To find a crystal with a band gap of 0.4 eV (tolerance 0.1 eV) among 11 crystals that contain lead, we calculated candidates individually with PBEsol in SIESTA 5.4.2. For the geometries, we relied on an earlier relaxation with r2SCAN.

Each candidate's mean atomic mass, known in advance, appears in the table below.

```
candidate             mean atomic mass (u)
Pb8TeSe7 (C2/m)                     146.12
ZrHfPb2O6 (Pmm2)                     78.01
LaCoPb2 (Cmcm)                      153.06
BaCaPb4 (Pnma)                      167.70
TaAlPb2O6 (Fm-3m)                    71.83
PbZrO3 (Amm2)                        69.28
ZrTi2Pb3O9 (Pm)                      63.50
Cs4CdPb3Br12 (Im-3m)                111.22
BaSn2PbO6 (P4/mmm)                   67.79
NbPb2BiO6 (Pmm2)                     81.23
Hf2SiPbO8 (Pm)                       60.02
```

In earlier results for crystals that contain lead, those with a higher mean atomic mass were mostly found to have a smaller band gap, and the candidates were selected accordingly.

Starting with Hf2SiPbO8, we obtain a band gap of 1.3 eV.

With the value above the target, we turned to Cs4CdPb3Br12, whose mean atomic mass is higher at 111.22 u, giving 1.5 eV.

The result for Cs4CdPb3Br12 moved away from the target, contrary to the rule of thumb, so the mean atomic mass is evidently not the only factor. The search continues. Being too high, the value calls for a higher mean atomic mass. For LaCoPb2, with 153.06 u, the result is 0.0 eV.

Following the linear estimate of about 141.90 u for the mean atomic mass, the next candidate was Pb8TeSe7 (146.12 u), which yields 0.3 eV.

The search among crystals stopped here, with the sought crystal identified after four runs.